Search among crystals of space group Pmmm for a given density

Which of 10 crystals of space group Pmmm had a density of 1.9 g/cm³, to within 0.1 g/cm³, was determined by calculating one candidate at a time with PBE in VASP. The candidates and their known values of mean atomic mass were as follows.

| candidate | mean atomic mass (u) |
|---|---|
| ZrH4 | 19.05 |
| MgCd3O4 | 53.19 |
| Si | 28.09 |
| AsTe2 | 110.04 |
| Al4B3P | 21.42 |
| Si2B3 | 17.72 |
| HfSi2B4 | 39.70 |
| SrSb2H | 83.04 |
| InH3 | 29.46 |
| Li4TmGe | 44.89 |

In earlier results for crystals of space group Pmmm, those with a higher mean atomic mass had mostly shown a higher density. The candidates were selected on this basis. The first candidate was MgCd3O4, with a density of 6.9 g/cm³. Since the value was above the target, the search moved to a lower mean atomic mass with Si2B3, at 17.72 u, which gave 1.9 g/cm³. This crystal was the one sought, and no further candidates were examined.